The task is to find, among 12 crystals of space group C2/m, a crystal with a volume per atom of 9.81 Å³, within 0.30 Å³. The volume per atom is computed for one candidate after another, using LAK in VASP 6.6.1.

The table below gives the known mean atomic mass of every candidate.

```json
[
  {"candidate": "Sc2GaN3", "mean atomic mass (u)": 33.6},
  {"candidate": "WMo5", "mean atomic mass (u)": 110.6},
  {"candidate": "YSc2N3", "mean atomic mass (u)": 36.8},
  {"candidate": "Ti2SiGe", "mean atomic mass (u)": 49.1},
  {"candidate": "Ti2SiGeO8", "mean atomic mass (u)": 27.0},
  {"candidate": "Li5TaSe5", "mean atomic mass (u)": 55.5},
  {"candidate": "Ba2BiSbO6", "mean atomic mass (u)": 70.1},
  {"candidate": "SiGeSn2O8", "mean atomic mass (u)": 38.8},
  {"candidate": "WPb2O5", "mean atomic mass (u)": 84.8},
  {"candidate": "HfTa4C5", "mean atomic mass (u)": 96.2},
  {"candidate": "ZnGe2O3", "mean atomic mass (u)": 43.1},
  {"candidate": "W2SiGeO8", "mean atomic mass (u)": 49.7}
]
```

For crystals of space group C2/m, earlier results link the mean atomic mass to the volume per atom. A higher mean atomic mass mostly comes with a larger volume per atom. The search follows this trend.

First we take SiGeSn2O8. Its volume per atom is 10.41 Å³.

This is too high. So we choose a crystal with a lower mean atomic mass: Sc2GaN3, with 33.6 u. It gives 11.04 Å³.

The result for Sc2GaN3 moved away from the target. This goes against the rule of thumb. Clearly the mean atomic mass is not all that counts. We continue the search. We are above the target. We therefore move to a lower mean atomic mass. The candidate Ti2SiGeO8 has 27.0 u and gives 9.71 Å³.

The result agrees with the target 9.81 Å³ within the tolerance. The search ends with this crystal after three runs.